Of 15 crystals of space group I-4m2, the one whose mean nearest-neighbour distance equals 2.490 Å to within 0.040 Å is to be identified. Calculations are done singly, with PET-OMat-S using UPET.

The following table gives the known mean atomic mass of each candidate.

```
candidate,mean atomic mass (u)
SnC,65.36
GaIn4Bi5,157.39
Hf4CN,123.33
GaIn2N3,56.90
GaIn2As2P,80.03
LiLaV2O7,32.70
ZrPtRuSi2,88.71
Ga3SbAs2,80.13
HfSi4Ge2C3,47.21
Al2Ga5InN8,39.34
Cs2RbGa9,81.57
Sc2GeS4,41.54
Al3BiSb2,88.91
Ga7SbAs6,75.67
LaCoNiGe2,80.36
```

For crystals of space group I-4m2, previous results indicate that the mean nearest-neighbour distance is mostly larger when the mean atomic mass is higher. This is used to order the candidates.

Starting with HfSi4Ge2C3, the result was 2.064 Å. As the value is too low, the search moved to a higher mean atomic mass, choosing Al3BiSb2 (88.91 u). The calculation gave 2.720 Å. Drawing a straight line through the previous two results pointed to a mean atomic mass of about 74.29 u. Among those left, Ga7SbAs6 (75.67 u) was closest. Its result was 2.513 Å. This identifies the crystal in question, and no further candidates were examined.